Finding a wanted band gap among crystals of space group P-43m that contain nitrogen

Among 11 crystals of space group P-43m that contain nitrogen, I searched for one with a band gap of 1.909 eV, within 0.200 eV. The calculations used HSE06 in PySCF, one candidate per run. Before these calculations, the structures were relaxed with PBEsol. The candidates and their known mean atomic mass:

| candidate | mean atomic mass (u) |
|---|---|
| Ga3AlN4 | 36.52 |
| B4AsN3 | 20.02 |
| Au4BrN | 146.97 |
| Y3AlN4 | 43.72 |
| AlB3N4 | 14.43 |
| Li4BrN | 20.28 |
| Cs4BrN | 104.26 |
| AlIn3N4 | 53.43 |
| H4BrN | 16.32 |
| Ag4BrN | 87.57 |
| Sc3AlN4 | 27.23 |

I went by a trend seen in earlier results for crystals of space group P-43m that contain nitrogen. Those with a higher mean atomic mass mostly have a smaller band gap. Sc3AlN4 came first. Its band gap is 3.764 eV. Too high, so I picked Ag4BrN, whose mean atomic mass is higher at 87.57 u. Its result is 1.216 eV. This falls short. AlIn3N4 has a lower mean atomic mass, 53.43 u, so I tried it next. It gives 1.472 eV. Too low, so I picked Y3AlN4, whose mean atomic mass is lower at 43.72 u. Its result is 1.721 eV. So this is the crystal that meets 1.909 eV.